This search targets a minimum direct gap of 1.26 eV, within 0.01 eV, for WMoTe4 (P-6m2). The variable is the biaxial strain in the (0001) plane, and GLLB-SC calculations in GPAW 26.7.0 supply each value. All calculations start from structures that rev-vdW-DF2 had already relaxed. Only the settings -1.6, -0.8, 0, +0.8 and +1.6 % enter the calculations, so the answer must come from among them.

At 0 %, the first calculation yields 1.20 eV. The value lies below the target. One run alone does not reveal the direction, so we try -1.6 % next and obtain 1.32 eV. Drawing a straight line through the two latest results puts the target near -0.80 %. At -0.8 %, the closest setting on offer, the result is 1.26 eV. The value now falls within the tolerance, which ends the search after three runs.